The question is which of the 10 crystals of three elements reaches a volume per atom of 23.00 Å³ within 0.50 Å³. Each candidate gets its own calculation with LDA in VASP 6.6.1. Known beforehand is the mean atomic mass of every candidate:

| candidate | structure | mean atomic mass (u) |
|---|---|---|
| BiClO | P4/nmm | 87 |
| ZrHfPb2 | Pmma | 171 |
| Ga5InN6 | P3m1 | 46 |
| LaRh2Ge2 | I4/mmm | 98 |
| AlIn3As4 | Cc | 84 |
| CrNiO4 | Cmcm | 29 |
| TiGe2O6 | C222 | 32 |
| Ga5Sb2As3 | I-4m2 | 82 |
| B4Sb3P | P-43m | 55 |
| Al4CuAg | I422 | 47 |

Earlier results for crystals of three elements show that a higher mean atomic mass mostly goes with a larger volume per atom. This guides the choice among the candidates.

1. AlIn3As4 goes first and gives 26.12 Å³.
2. The result is above the target, so a crystal with a lower mean atomic mass comes next. This is B4Sb3P, with 55 u. Its result is 15.86 Å³.
3. A linear estimate from the last two results gives a mean atomic mass of about 75 u. The nearest remaining candidate is Ga5Sb2As3, with 82 u. Its result is 24.33 Å³.

The search ends without a match. The results so far and the rule behind the search put the wanted mean atomic mass between 55 u and 82 u. No untried candidate falls in that range. The closest result was for Ga5Sb2As3, at 24.33 Å³.